We search 11 crystals of space group P2_1/c for a bulk modulus of 87.34 GPa within 4.00 GPa, running MACE-MPA-0+D3(BJ) in MACE for one candidate after another.

The table lists the formation energy of each candidate, taken from earlier calculations.

| candidate | formation energy (eV/atom) |
|---|---|
| La2ScInO6 | -3.2826 |
| La2CdSnO6 | -2.6599 |
| HfGeO4 | -2.7584 |
| BaCaO4 | -2.1335 |
| Sr2TaBiO6 | -2.6947 |
| HfO2 | -3.8022 |
| CaMgO4 | -2.0566 |
| CaBeO4 | -1.7271 |
| TeSeO6 | -0.6906 |
| NaTeHO4 | -1.3034 |
| Y2ZrZnO6 | -3.2491 |

The choice of candidate follows a trend seen in earlier results for crystals of space group P2_1/c: a higher formation energy mostly comes with a lower bulk modulus.

1. The first candidate is Sr2TaBiO6, with a bulk modulus of 117.55 GPa.
2. Since the value is too high, we choose BaCaO4, whose formation energy is higher at -2.1335 eV/atom. The result is 88.85 GPa.

It is the crystal that was looked for, found after two runs.